This search covers 15 crystals of the CsCl type. The target is a volume per atom of 20.83 Å³, within 0.70 Å³, calculated with PET-OMat-S in UPET for one candidate at a time.

The table below gives the known mean atomic mass of every candidate.

\begin{tabular}{lr}
\hline
candidate & mean atomic mass (u) \\
\hline
TiCu & 56 \\
ZrAg & 100 \\
RhGe & 88 \\
TlBr & 142 \\
FeSn & 87 \\
TlI & 166 \\
AuW & 190 \\
AlPd & 67 \\
LuCd & 144 \\
NiSn & 89 \\
NbFe & 74 \\
LuMg & 100 \\
CrFe & 54 \\
CsH & 67 \\
GdAg & 133 \\
\hline
\end{tabular}

Among crystals of the CsCl type, a higher mean atomic mass has in earlier results mostly gone with a larger volume per atom. The search makes use of this. Starting with TiCu, the result is 14.55 Å³. The result falls short of the target, so the search turns to a higher mean atomic mass. With NiSn, whose mean atomic mass is 89 u, the value is 16.33 Å³. A linear estimate places the target at a mean atomic mass of about 172 u. Among the remaining candidates, TlI is nearest with 166 u, and its result is 39.38 Å³. The value lies above the target. The next candidate has a lower mean atomic mass: ZrAg, at 100 u, which gives 20.48 Å³. This matches the target of 20.83 Å³ within the tolerance, so the search is complete.